The task is to find, among 9 crystals that contain phosphorus, a crystal with a band gap of 0.62 eV within 0.04 eV. We use LDA in FLEUR and treat the candidates one by one. The geometries rest on r2SCAN, with which we relax each crystal before the calculations reported here.

We know the mean atomic mass of all candidates in advance, as the table below shows.

```
candidate      structure  mean atomic mass (u)
In2AsP             P-4m2                    84
GaIn2P3             Imm2                    65
In3AsP2             P3m1                    80
AlInAsP              R3m                    62
Y3InP4             Pm-3m                    63
Al3In2As3P2          R3m                    60
GaP          zinc blende                    50
BaCd2P2            P-3m1                    85
Hf5P4C              I4/m                   103
```

The choice of the next candidate follows a trend seen in earlier results for crystals that contain phosphorus: a higher mean atomic mass mostly comes with a smaller band gap.

For Hf5P4C, our first candidate, the calculation yields 0.00 eV.

Since the result falls short of the target, the next candidate has a lower mean atomic mass. We take In2AsP (84 u) and find 0.00 eV.

We are below the target and move to GaIn2P3, whose mean atomic mass of 65 u is lower. This gives 0.60 eV.

This crystal matches the target 0.62 eV and ends the search after three runs.